At which strain along [100] under uniaxial stress does the volume per atom of VNi2 (Immm) come to 10.94 Å³, within 0.01 Å³? This is determined with PBEsol in the unnamed code. Calculations are available for -2, -1, 0, +1 and +2 % only.

Starting at 0 %, a value of 10.99 Å³ is obtained.

So far the value is too high. -1 % is tried next, since stretching a crystal usually gives it more volume. It gives 10.95 Å³.

This is within the tolerance, and the search is ended.